Among 14 crystals of space group P3m1, one with a Fermi velocity of 3.04 ×10⁵ m/s is sought. The tolerance is 0.20 ×10⁵ m/s. Calculations run one by one with GPAW and PBE.

For each candidate, the mean atomic mass is known in advance:

<table>
<tr><th>candidate</th><th>mean atomic mass (u)</th></tr>
<tr><td>NbVB</td><td>51.55</td></tr>
<tr><td>NiCuSe2</td><td>70.05</td></tr>
<tr><td>AlPtIr</td><td>138.09</td></tr>
<tr><td>TaNbSi</td><td>100.65</td></tr>
<tr><td>TiAl2Co</td><td>40.19</td></tr>
<tr><td>V2GeSn</td><td>73.31</td></tr>
<tr><td>ZrHfCN</td><td>73.93</td></tr>
<tr><td>TiAl2Ni</td><td>40.13</td></tr>
<tr><td>TiNbB</td><td>50.53</td></tr>
<tr><td>MnRhBiAs</td><td>110.44</td></tr>
<tr><td>Hg2BiBr</td><td>172.52</td></tr>
<tr><td>MoSnPbC</td><td>108.47</td></tr>
<tr><td>CuAgSnBi</td><td>124.78</td></tr>
<tr><td>Cd2SbCl</td><td>95.51</td></tr>
</table>

The choice of candidate follows a rule for crystals of space group P3m1. In earlier results, a higher mean atomic mass mostly came with a higher Fermi velocity.

The search starts with TiNbB. The result is 2.57 ×10⁵ m/s. This is below the target. The next candidate should have a higher mean atomic mass. The choice is NbVB (51.55 u), which gives 3.09 ×10⁵ m/s. This result meets the target of 3.04 ×10⁵ m/s. The search ends with this crystal.